Runs in SevenNet 0.13.0 with SevenNet-l3i5+D3(BJ) are used to find the biaxial strain in the (100) plane at which the mean nearest-neighbour distance of HfTi3O8 (Cmmm) comes to 1.937 Å, to within 0.003 Å. The choice is restricted to -3, -1.5, 0, +1.5 and +3 %.

Starting at 0 %, the value comes out at 1.973 Å. The value so far is too high. Since stretching a crystal usually moves its atoms apart, the next setting is -1.5 %, on the side this points to. It gives 1.956 Å. A straight line through the last two runs reaches the target at about -3.2 %. The nearest available setting, -3 %, gives 1.938 Å. The result is within the tolerance. The search is complete after three runs.